Among 11 crystals that contain cadmium, a crystal with a Debye temperature of 349.9 K within 7.0 K is sought. The Debye temperature is obtained for one candidate after another from MACE-MPA-0 calculations in MACE. The table below lists the mean nearest-neighbour distance of each candidate, as known from earlier calculations.

| candidate | structure | mean nearest-neighbour distance (Å) |
|---|---|---|
| MgZnCdO3 | Cm | 2.03 |
| ZrCdO3 | R3c | 2.12 |
| In2CdTe2Se2 | Ama2 | 2.70 |
| Lu2CdS4 | spinel | 2.61 |
| MgZn3Cd3O7 | Cm | 2.06 |
| Zn6CdTe5Se2 | R3m | 2.62 |
| MnCd3S4 | Pmm2 | 2.50 |
| CdCoTe2 | P-4m2 | 2.63 |
| La2MnCdO6 | R3 | 2.07 |
| Cd2Hg2SeS3 | P3m1 | 2.60 |
| Cd2PbS3 | P-3m1 | 2.79 |

Earlier results for crystals that contain cadmium show that those with a larger mean nearest-neighbour distance mostly have a lower Debye temperature. This guides the choice of the next candidate. A first calculation, for MgZn3Cd3O7, gives 315.3 K. Since the result falls short of the target, the next candidate should have a smaller mean nearest-neighbour distance. This is MgZnCdO3 (2.03 Å), which gives 346.4 K. This crystal meets the target of 349.9 K within the tolerance and is the one sought.